**Looking through crystals that contain cadmium for the right effective hole mass**

Here the task was to find, among 15 crystals that contain cadmium, a crystal with an effective hole mass of 0.56 mₑ (tolerance 0.08 mₑ). We worked through them one by one with r2SCAN calculations in VASP 6.6.1. From earlier calculations we already had the band gap of each candidate, listed below.

```
candidate,structure,band gap (eV)
MgCdHg2S4,Pmm2,1.05
Zn3Cd2Se4S,R3m,1.32
Zn3Cd2SeS4,Cm,1.86
Mg2BeCd2HgS6,Pm,2.08
Al4Cd2S7O,R3m,1.38
MgCd4S5,I-4,1.99
Ba2CdO3,Pnma,2.43
MgCd4HgSe4S2,Cm,1.14
Be2Cd3Te5,R3m,1.54
Cd10Te8SeS,Pm,0.76
MgIn4CdSe8,F-43m,1.06
Cd4Te3Se,Pmm2,0.98
MgCd2Se2S,P2_1,1.99
Mg3Zn5CdSe9,P31m,1.96
CdF2,fluorite,3.72
```

Earlier results for crystals that contain cadmium showed that those with a larger band gap mostly had a larger effective hole mass. We used that to guide the choice.

The first candidate was Cd10Te8SeS, and its effective hole mass came out as 0.22 mₑ. That was too low, so the next crystal had a larger band gap. It was MgCd4HgSe4S2, with 1.14 eV, and it gave 0.31 mₑ. We drew a straight line through the last two points, which hit the target at a band gap of about 2.20 eV. The closest remaining candidate was Mg2BeCd2HgS6 (2.08 eV), and it came out at 0.54 mₑ. So this was the crystal we had been looking for.